Which of 12 films with (010) faces has an ionisation energy of 4.8 eV, within 0.1 eV? Calculations with PBE in VASP answer this, one candidate at a time.

As a starting point, the following table lists the band gap for each candidate, as known from earlier calculations.

```json
[
  {"candidate": "TiO2(010)", "crystal structure": "Pbca", "film": "13.9 Å", "band gap (eV)": 2.26},
  {"candidate": "Mg3ZnO4(010)", "crystal structure": "C2/m", "film": "7.6 Å", "band gap (eV)": 1.29},
  {"candidate": "GeSn(010)", "crystal structure": "Imm2", "film": "6.6 Å, H-capped", "band gap (eV)": 0.79},
  {"candidate": "MgZn2CdTe4(010)", "crystal structure": "Cm", "film": "6.7 Å", "band gap (eV)": 1.77},
  {"candidate": "HfTiS4(010)", "crystal structure": "Pc", "film": "12.4 Å", "band gap (eV)": 0.99},
  {"candidate": "Al5SbAs3P(010)", "crystal structure": "Imm2", "film": "4.1 Å", "band gap (eV)": 1.34},
  {"candidate": "In3SbAsP(010)", "crystal structure": "Imm2", "film": "4.4 Å", "band gap (eV)": 0.96},
  {"candidate": "GaIn5As6(010)", "crystal structure": "Cm", "film": "6.5 Å", "band gap (eV)": 0.59},
  {"candidate": "SiGe3Sn2(010)", "crystal structure": "Cm", "film": "4.3 Å, H-capped", "band gap (eV)": 1.67},
  {"candidate": "ScGaN2(010)", "crystal structure": "Pmmn", "film": "9.0 Å", "band gap (eV)": 1.58},
  {"candidate": "Al3Ga2Sb3As2(010)", "crystal structure": "Cm", "film": "4.3 Å", "band gap (eV)": 1.48},
  {"candidate": "ZrHfSO3(010)", "crystal structure": "–", "film": "10 Å, S at the surface", "band gap (eV)": 2.38}
]
```

Among films with (010) faces, a larger band gap has mostly gone together with a higher ionisation energy in earlier results. The search makes use of this tendency. Taking MgZn2CdTe4(010) as the first candidate, we obtain an ionisation energy of 5.4 eV. Since the result exceeds the target, we turn to a smaller band gap and take Al3Ga2Sb3As2(010), with 1.48 eV, which gives 5.2 eV. A straight line through the last two results puts the target at a band gap of about 0.90 eV. Of the candidates left, In3SbAsP(010) comes nearest, with 0.96 eV, and it gives 4.8 eV. This meets the target 4.8 eV within the tolerance, and the search among the crystals concludes after three runs.